The aim was to find the biaxial strain in the (001) plane at which the density of UWB4 (Cmmm) reached 12.299 g/cm³, within 0.020 g/cm³. Each run was a PET-OMat-S calculation in UPET 0.3.1. Runs were possible only at 0, +1, +2 and +3 %.

A first run was made at +3 %, giving 11.960 g/cm³. The value so far was too low. Since stretching a crystal usually lowers its density, the next run used +1 %, which gave 12.165 g/cm³. A straight line through the last two runs reached the target at about -0.3 %. The nearest available setting was 0 %, which gave 12.287 g/cm³. That value was close enough to 12.299 g/cm³, and the search stopped there, having taken three runs.